# A search over the biaxial strain in the (001) plane for a desired mean nearest-neighbour distance in GaInCu2Se4 (I-4)

For GaInCu2Se4 (I-4), the biaxial strain in the (001) plane is to be found at which the mean nearest-neighbour distance equals 2.4519 Å within 0.0010 Å. To this end, a series of calculations is performed in UPET 0.3.1 with PET-OMat-S. Runs were possible at -2.4, -1.2, 0, +1.2 and +2.4 % only, and the discussion below is confined to these settings.

A first run is made at 0 %, yielding 2.4655 Å. At -1.2 %, the calculation gives 2.4587 Å. This setting was selected because the preceding value was too high and because stretching a crystal usually moves its atoms apart. Linear estimation from the two latest runs suggests a setting of about -2.4 %. The nearest available choice, -2.4 %, is calculated next and yields 2.4522 Å. This lies within the tolerance, and the search therefore ends after three runs.